The question was at which biaxial strain in the (0001) plane the minimum direct gap of Ti2ZnGeO6 (R3) reaches 1.78 eV, within 0.01 eV. We answered it with r2SCAN calculations in VASP. The possible settings were -3, -2, -1 and 0 %, and runs were restricted to these.

The search began at 0 %. The result was 2.02 eV. After the first run at the end of the range gave too high a value, the only settings left were on one side of it. We ran -1 % next. The result was 1.89 eV. A straight line through the last two runs reached the target at about -1.8 %. The nearest available setting was -2 %, which gave 1.79 eV. This was close enough to 1.78 eV, which ended the search after three runs.